Finding the biaxial strain in the (0001) plane that gives MgZnO2 (R-3m) a target in-plane stress

The task is to find the biaxial strain in the (0001) plane at which MgZnO2 (R-3m) has an in-plane stress of -4.39 GPa, within 0.60 GPa. Calculations with CHGNet 0.3.0 in the chgnet package provide the answer. You can run the calculation only at -2, -1, +1 and +2 %.

Run one uses -1 % and returns -2.88 GPa. So far the result is too high. We know that more stretching needs more tensile stress. This tells us which side to search, and the next run uses -2 %, which gives -5.99 GPa. No setting reaches the target of -4.39 GPa. The neighbouring settings -2 % and -1 % give results on either side of it, but neither lies within the tolerance. The closer one is -1 %, with -2.88 GPa. A straight line between the two results crosses the target at about -1.5 %.